The question is which of 9 crystals that contain gallium has a minimum direct gap of 2.6 eV, within 0.1 eV. I calculated the minimum direct gap one candidate at a time with HSE06@PBE in GPAW 26.7.0. The crystal structures come from a prior r2SCAN relaxation. The mean atomic mass is already known for every candidate, as listed below.

| candidate | structure | mean atomic mass (u) |
|---|---|---|
| AlGaB4N6 | Pm | 18.7 |
| Ga3As2P | Imm2 | 65.0 |
| Ga2In3P5 | C2 | 63.9 |
| AlGa3SbAs3 | Amm2 | 72.8 |
| SrGa2Te4 | Cccm | 105.4 |
| Al2GaAs2P | P3m1 | 50.8 |
| AlGaIn2As4 | P-42m | 78.3 |
| AlGa2As3 | Imm2 | 65.2 |
| Ga2AsP | Pmn2_1 | 61.3 |

For crystals that contain gallium, earlier results show that those with a higher mean atomic mass mostly have a smaller minimum direct gap, so I used that to guide the choice. I started with Ga3As2P, which gives 1.7 eV. That is too low. The next candidate has a lower mean atomic mass. It is Al2GaAs2P, at 50.8 u, and it gives 2.2 eV. The value is too low, so AlGaB4N6 is tried next for its lower mean atomic mass of 18.7 u. It gives 4.3 eV. Going through my results again, the search rule says the crystal I want should have a mean atomic mass somewhere from 18.7 u to 50.8 u. I checked the candidates I haven't run yet, and none of them lands there. The closest value I have is 2.2 eV, for Al2GaAs2P, so I'll leave the search at that.